# Tuning the energy above the undeformed crystal of TiAl3 (I4/mmm) by isotropic strain

To establish the isotropic strain at which the energy above the undeformed crystal of TiAl3 (I4/mmm) equaled 4.4 meV/atom to within 0.4 meV/atom, a series of PBE calculations was run in the unnamed plane-wave code. Only the settings +0.98, +1.1, +3.5, +4.74 and +5.74 % were available for the calculations.

The search began at +1.1 %, which gave 5.5 meV/atom. The result was too high, so the next setting was taken on the side indicated by the relation that the energy rises as the crystal is deformed further. +0.98 % was then calculated, giving 4.4 meV/atom. The target of 4.4 meV/atom was thus met within the tolerance, and no further runs were made.